### Finding the number of layers that gives Sn2SeS3 (Pm) a chosen band gap

In this search, the setting that changes is the number of layers, and the goal is a band gap of 0.631 eV for Sn2SeS3 (Pm), within 0.010 eV. All runs use LDA in GPAW 26.7.0. The atomic positions and cell shapes come from an earlier relaxation with PBE+D3(BJ), a different method from the one used for the values themselves. The calculations can only be carried out at a fixed set of settings, namely 1, 2, 3 and 4 layers.

Starting at 2 layers, the calculation returns 0.769 eV. The value is above the target, but from one run we cannot yet tell which way the setting should change. A second run at 1 layer gives 0.931 eV. The last step went the wrong way, so the next run is at 4 layers, on the other side. It gives 0.634 eV. The target of 0.631 eV has now been reached closely enough, and the search finishes after three runs.